Aim of this experiment: find, among 8 films with (110) faces that contain sulfur, one with an electron affinity of 4.216 eV (tolerance 0.100 eV). Method: r2SCAN in GPAW 26.7.0, one candidate after the other. The following table gives, for each candidate, the band gap as found in earlier calculations.

```
candidate,crystal structure,film,band gap (eV)
Li2S(110),antifluorite,6.0 Å,3.6
Sr2SeS(110),P4/mmm,12.4 Å,2.9
PbS(110),rock salt,10.4 Å,0.2
SnSeS(110),Imma,5.3 Å,1.3
SrS(110),rock salt,8.5 Å,2.7
HfSnS4(110),Imma,7.8 Å,1.2
CuInS2(110),I-42d,7.8 Å,0.9
BeS(110),zinc blende,15.5 Å,3.3
```

Among films with (110) faces that contain sulfur, a larger band gap mostly goes with a smaller electron affinity, as earlier results show. We use this to choose which candidate to calculate.

1. Run 1: SrS(110), which gives 1.605 eV.
2. Since we are below the target, we move to a smaller band gap. PbS(110), at 0.2 eV, gives 4.222 eV.

This value matches the target of 4.216 eV, so the crystal is the one sought, and we stop here.